Which of the crystals of three elements has the wanted formation energy

Find which of 13 crystals of three elements has a formation energy within 0.0600 eV/atom of -1.8813 eV/atom. Each candidate is calculated in turn, using AM05 in SIESTA 5.4.2.

For reference, earlier calculations provide the volume per atom of every candidate:

| candidate | volume per atom (Å³) |
|---|---|
| LaAl3Ag (I4mm) | 20.650 |
| Al3As2P (P3m1) | 22.407 |
| TiMoN2 (P3m1) | 9.649 |
| SiGe2Pb (Pmm2) | 26.753 |
| InAlN2 (P3m1) | 13.112 |
| Hg4TeO7 (F-43m) | 17.543 |
| Ti2NbN3 (Immm) | 9.744 |
| AlB3P4 (P-43m) | 13.884 |
| MgCd2S3 (Immm) | 19.246 |
| ZrTaSi (Pnma) | 17.510 |
| KMoO4 (I4_1/a) | 16.744 |
| Hf3CN2 (C2/m) | 11.676 |
| Al2NiAg (Heusler) | 13.762 |

For crystals of three elements, earlier results show the formation energy is mostly higher where the volume per atom is larger. That points the way.

We begin with ZrTaSi, which gives -0.8085 eV/atom. The result is too high, so a crystal with a smaller volume per atom comes next: Ti2NbN3, with a volume per atom of 9.744 Å³. It gives -1.8396 eV/atom. This is the crystal we were looking for, so the search ends here.